### Which of the crystals that contain indium has the wanted band gap

Below, 12 crystals that contain indium are examined one at a time until one has a band gap within 0.07 eV of 2.53 eV. Each band gap is calculated with r2SCAN in GPAW 26.7.0. The atomic positions and cell shapes were taken from a prior relaxation with PBE. The mean atomic mass of each candidate is already known and is listed below.

| candidate | mean atomic mass (u) |
|---|---|
| Sc2GaInO6 (P-3m1) | 37 |
| AlGa2In3As3P3 (P31m) | 69 |
| CsRbInAgCl6 (F-43m) | 65 |
| AlGa2InP4 (Cm) | 51 |
| InPt3 (Cu3Au type) | 175 |
| InSe (I4/mcm) | 97 |
| AlInTe2 (R-3m) | 99 |
| InSb (P4/mmm) | 118 |
| Sr2In2O5 (Ima2) | 54 |
| ScZn4InO7 (P6_3/mmc) | 41 |
| InP (NiAs type) | 73 |
| GaIn4As2P3 (Cm) | 77 |

Among crystals that contain indium, a higher mean atomic mass has mostly gone with a smaller band gap in earlier results. We use this to pick the next candidate. For the first candidate, GaIn4As2P3, the band gap comes out as 0.48 eV. Too low. Moving to a lower mean atomic mass, the search takes ScZn4InO7, at 41 u, which returns 1.66 eV. Since the value falls short of the target, Sc2GaInO6 was taken next because of its lower mean atomic mass of 37 u. The result is 2.51 eV. That matches the target of 2.53 eV, so this crystal is the one sought.